Which of 13 crystals that contain sulfur has a Young's modulus of 50.64 GPa, within 3.00 GPa? We calculate the Young's modulus for one candidate at a time, with PBE in the unnamed code. We already have the formation energy for all candidates from earlier calculations. They are listed below.

<table>
<tr><th>candidate</th><th>formation energy (eV/atom)</th></tr>
<tr><td>Sn4SeS7 (R3m)</td><td>−0.37</td></tr>
<tr><td>Ca4NbPS8 (C2/m)</td><td>−1.26</td></tr>
<tr><td>Ag2S (Cmcm)</td><td>−0.07</td></tr>
<tr><td>Ga3InS6 (R3)</td><td>−0.50</td></tr>
<tr><td>ZnCd2Se2S (I-4m2)</td><td>−0.66</td></tr>
<tr><td>Mg2Zn3CdSe3S3 (P31m)</td><td>−0.88</td></tr>
<tr><td>Ag3SI (R3)</td><td>−0.13</td></tr>
<tr><td>Be3HgSeS3 (P3m1)</td><td>−0.66</td></tr>
<tr><td>Ba4NbSbS8 (C2/m)</td><td>−1.47</td></tr>
<tr><td>Mg2Zn4Se5S (P3m1)</td><td>−0.89</td></tr>
<tr><td>Zr2TeSO2 (P2_1)</td><td>−2.20</td></tr>
<tr><td>Zr2As3PS12 (Pm)</td><td>−0.52</td></tr>
<tr><td>Sn2Se3S (R-3m)</td><td>−0.34</td></tr>
</table>

For crystals that contain sulfur, earlier results link formation energy and Young's modulus. Where the formation energy is higher, the Young's modulus is mostly lower. This helps us pick candidates. The first candidate is Ga3InS6. Its Young's modulus comes out as 63.17 GPa. This is too high. So we pick a crystal with a higher formation energy: Ag3SI, with −0.13 eV/atom. It gives 27.43 GPa. The straight line through the last two results reaches the target at a formation energy of about −0.37 eV/atom, and Sn4SeS7 (−0.37 eV/atom) is closest among those left. It gives 59.12 GPa. A linear estimate through the two most recent results gives a formation energy of about −0.31 eV/atom. Of the candidates still available, Sn2Se3S lies nearest at −0.34 eV/atom, and its result is 50.50 GPa. The result is close enough to 50.64 GPa, and the search stops here.